Setting the mean nearest-neighbour distance of HfCoSi2Ge2 (R3m) by variation of biaxial strain in the (11-20) plane

Task: find the biaxial strain in the (11-20) plane at which HfCoSi2Ge2 (R3m) has a mean nearest-neighbour distance of 2.351 Å (tolerance 0.002 Å). Calculations are run with AM05 in SIESTA. Runs are possible only at the following settings: -3, -2, -1 and 0 %.

A first run at 0 % gives 2.381 Å. Result so far: too high. It is known that stretching a crystal usually moves its atoms apart. Accordingly, -1 % was run next and gave 2.365 Å.

The linear estimate is about -1.9 %. Nearest setting: -2 %. Result: 2.350 Å. This falls within the tolerance, so no further settings were tried.

The runs described above are tabulated below in order of execution.

| strain (%) | mean nearest-neighbour distance (Å) |
|---|---|
| 0 | 2.381 |
| -1 | 2.365 |
| -2 | 2.350 |